**The minimum direct gap of crystals that contain germanium and the search for a target value**

Which of 11 crystals that contain germanium has a minimum direct gap of 5.528 eV, within 0.200 eV? The minimum direct gap is calculated with PBE0 in VASP, one candidate at a time. The structures used here had earlier been relaxed with PBE. The table gives the mean atomic mass, already known, for every candidate.

| candidate | structure | mean atomic mass (u) |
|---|---|---|
| GeTe | R3m | 100 |
| GeO2 | P6_222 | 35 |
| TiGe2SnO6 | P4/mmm | 41 |
| Li2Al2SiGe3O12 | P1 | 25 |
| ZrTiGe2O6 | Pmm2 | 38 |
| Li2Ga2SiGe3O12 | P1 | 30 |
| GeC | wurtzite | 42 |
| Si3Ge | Fmm2 | 39 |
| K2Ge2Se5 | P2_1/m | 69 |
| TiPtGe | half-Heusler | 105 |
| HfGeO4 | Cmmm | 53 |

For crystals that contain germanium, earlier results show that the minimum direct gap is mostly smaller when the mean atomic mass is higher, so the next candidate is chosen with that in mind. Calculated first, Si3Ge gives a minimum direct gap of 1.608 eV. Too low, so the search moves to a lower mean atomic mass. Li2Al2SiGe3O12, at 25 u, gives 6.339 eV. Linear estimate from the last two results: a mean atomic mass of about 27 u. The closest remaining candidate is Li2Ga2SiGe3O12, at 30 u, giving 5.762 eV. The last two results, joined by a straight line, suggest a mean atomic mass of about 32 u. Among the remaining crystals, GeO2 at 35 u is closest. It gives 5.508 eV. This crystal meets the target within the tolerance, which ends the search.